This search aimed to find the pressure that brings the Fermi velocity of TaS2 (R-3m) to 5.668 ×10⁵ m/s, within 0.020 ×10⁵ m/s. All runs used rev-vdW-DF2 in Quantum ESPRESSO. The possible settings were 0, 2, 4 and 6 GPa, and runs were restricted to these.

At 0 GPa, the first calculation gave 5.160 ×10⁵ m/s.

After the first run at the end of the range gave too low a value, the only settings left were on one side of it. We ran 2 GPa next. The result was 5.346 ×10⁵ m/s.

Following a straight line through the last two points, the target should be reached near 5.5 GPa. We used 6 GPa, the nearest available setting, and obtained 5.658 ×10⁵ m/s.

The value was within the tolerance, so we stopped after three runs.

Below, the runs described so far are listed in the order they were carried out.

```
pressure (GPa)  mean Fermi velocity (×10⁵ m/s)
0                                        5.160
2                                        5.346
6                                        5.658
```